To find at which biaxial strain in the (001) plane the mean nearest-neighbour distance of AlGa2InSb4 (Pmm2) comes to 2.682 Å, within 0.001 Å, we ran calculations with r2SCAN in VASP 6.6.1. Calculations can be run only at the following settings: -2.4, -1.6, -0.8 and 0 %.

A first run at 0 % gives 2.690 Å. So far the result is too high. It is known that stretching a crystal usually moves its atoms apart, and this points to −1.6 % as the next setting. That run gives 2.674 Å.

A straight line through the last two runs reaches the target at about −0.80 %. The nearest available setting is −0.8 %, which gives 2.682 Å. The value falls within the tolerance of the target, which completes the search in three runs.